At what biaxial strain in the (100) plane does the mean nearest-neighbour distance of TaNb5P6 (Amm2) reach 2.521 Å, to within 0.001 Å? We answer this with calculations using r2SCAN in VASP. We can carry out runs at -3, -2, -1 and 0 % and at no other settings.

Our first calculation is made at 0 %. It gives 2.539 Å.
So far the value is too high. Physics gives a clear hint here: stretching a crystal usually moves its atoms apart. Following that hint, we move to −2 % and obtain 2.526 Å.
A straight line through the last two runs reaches the target at about −2.8 %. The nearest setting available is −3 %, which gives 2.520 Å.
This meets the tolerance, and no further runs are needed.